Question: at which pressure does the volume per atom of Si2GeSnO8 (P3) reach 15.77 Å³, within 0.10 Å³? Calculations with MACE-MPA-0+D3(BJ) in MACE 0.3.16 are used to answer it. Runs are available only at 0, 2, 4, 6 and 8 GPa.

At 0 GPa, the starting point, the result is 18.29 Å³.

The value so far is too high. Since pressure lowers the volume per atom, the next run moves to 4 GPa, which gives 16.67 Å³.

From the last two points, a linear estimate places the target at about 6.2 GPa. The run at 6 GPa, the closest setting, returns 16.18 Å³.

Drawing a straight line through the last two results puts the target near 7.7 GPa. At 8 GPa, the nearest setting available, the result is 15.77 Å³.

This lies within tolerance of the target of 15.77 Å³, and the search ends after four runs.